Search over biaxial strain in the (010) plane for a chosen volume per atom in MnB (Cmcm)

Runs with PBEsol in the unnamed code are used to locate the biaxial strain in the (010) plane at which the volume per atom of MnB (Cmcm) equals 8.13 Å³, within 0.02 Å³. Available settings for the runs: -1.6, -0.8, 0, +0.8 and +1.6 %. No other values can be run.

At 0 % the first run gives 8.05 Å³. With the value too low, +0.8 % is taken next, since stretching a crystal usually gives it more volume. Obtained: 8.14 Å³. The target was 8.13 Å³, and this result is within tolerance. Done.